# Finding the strain along [001] under uniaxial stress that gives Ta2Nb4CN2 (C2) a target volume per atom

Calculations with PBE in VASP are used to find the strain along [001] under uniaxial stress at which Ta2Nb4CN2 (C2) has a volume per atom of 13.62 Å³, within 0.01 Å³. Runs are available only at the following settings: -1, -0.5, 0, +0.5 and +1 %.

The initial run is made at 0 % and gives 13.66 Å³. -1 % is chosen next because the value is too high and stretching a crystal usually gives it more volume. The calculation returns 13.60 Å³.

The linear estimate from the last two runs is about -0.67 %. The run at -0.5 %, the closest available setting, gives 13.63 Å³. The result matches the target 13.62 Å³ within the tolerance, so no further runs are needed.

The following table records every run in the sequence in which it was carried out.

| strain (%) | volume per atom (Å³) |
|---|---|
| 0 | 13.66 |
| -1 | 13.60 |
| -0.5 | 13.63 |